The task: among 9 crystals of three elements, find one whose band gap is 0.76 eV, within 0.10 eV. We run LAK in VASP for one crystal at a time. The geometry of each crystal was relaxed earlier, using PBEsol. Each candidate comes with a known mean atomic mass, listed here:

| candidate | mean atomic mass (u) |
|---|---|
| InBAs2 (P3m1) | 68.9 |
| HfTiO4 (P2/c) | 48.4 |
| HfSi2O6 (C222) | 36.7 |
| LiNO3 (R-3c) | 13.8 |
| Si5Ge6Sn (Pm) | 57.9 |
| Sc2InN3 (I4/mmm) | 41.1 |
| NbSi7C8 (P3m1) | 24.1 |
| VSiGe (F222) | 50.6 |
| InBN2 (P3m1) | 38.4 |

To choose, we use what earlier results show for crystals of three elements. Those with a higher mean atomic mass mostly have a smaller band gap.

First candidate: HfSi2O6. Its band gap is 5.08 eV.

Too high. The next candidate should have a higher mean atomic mass. We choose InBAs2, whose mean atomic mass is 68.9 u, and get 0.00 eV.

A straight line through the last two results puts the target at a mean atomic mass of about 64.1 u. Of the crystals left, Si5Ge6Sn comes nearest, at 57.9 u. It gives 0.76 eV.

That is close enough to 0.76 eV. This crystal is the one we wanted.